## Search among crystals that contain silicon for a set band gap

Search among 9 crystals that contain silicon for a band gap of 3.354 eV, tolerance 0.200 eV. Method: PBE0@PBE in GPAW 26.7.0, one candidate per run. The input structures had already been relaxed using PBE. Candidates and their known mean atomic mass:

| candidate | structure | mean atomic mass (u) |
|---|---|---|
| SiGeSn2O8 | Immm | 38.8 |
| SiCO4 | F-43m | 17.3 |
| CaSiO3 | cubic perovskite | 23.2 |
| HfSiGe3SnN8 | Pm | 46.8 |
| Si3Ge5 | P-43m | 55.9 |
| Si3N4 | I-43d | 20.0 |
| SiO2 | rutile | 20.0 |
| Hf4SiGeSn2O16 | Pmmm | 54.5 |
| ZrSiO4 | I4_1/a | 30.6 |

The choice follows a trend seen in earlier results. For crystals that contain silicon, those with a higher mean atomic mass mostly have a smaller band gap.

1. Start: Si3N4, with a band gap of 6.200 eV.
2. Too high. We choose HfSiGe3SnN8, with a higher mean atomic mass of 46.8 u. It gives 3.408 eV.

This is the crystal in question, and the search is done.